Which of 12 crystals that contain cadmium has a band gap of 2.514 eV, within 0.100 eV? We calculate the band gap one candidate at a time with HSE06@PBE in GPAW 26.7.0. Before these calculations, the structures were relaxed with LDA. The mean atomic mass of each candidate is already known and listed below:

| candidate | structure | mean atomic mass (u) |
|---|---|---|
| In2Cd3SnO8 | Cm | 58.1 |
| Zn4CdSnO6 | R3 | 49.1 |
| MgCdTe2 | P3m1 | 98.0 |
| ZnCd3Te4 | P-43m | 114.1 |
| CdF2 | fluorite | 50.1 |
| BaCdAsF | P4/nmm | 85.9 |
| Zn2CdHg2Te5 | Cm | 128.2 |
| Zn5Cd3S8 | Pm | 57.5 |
| Mg5CdTe6 | C2 | 83.3 |
| CdS | zinc blende | 72.2 |
| MgZnCd2Te4 | I-4 | 103.1 |
| Mg2CdO3 | P-3m1 | 34.8 |

We choose candidates with one rule in mind: in earlier results for crystals that contain cadmium, those with a higher mean atomic mass mostly had a smaller band gap.

The first candidate is Mg2CdO3, with a band gap of 3.800 eV. The last value is too high. A higher mean atomic mass points to CdS, at 72.2 u, which gives 2.101 eV. From the last two results, a linear estimate places the target at a mean atomic mass of about 63.1 u. Among the candidates left, In2Cd3SnO8 with 58.1 u is nearest. It gives 1.664 eV. With In2Cd3SnO8, the value moved the wrong way despite the guide, which shows that the mean atomic mass does not decide everything. We carry on. Because the result is too low, Zn4CdSnO6 is calculated next. Its mean atomic mass of 49.1 u is lower, and it yields 2.502 eV. The value is within the tolerance, so the search ends with this crystal after four runs.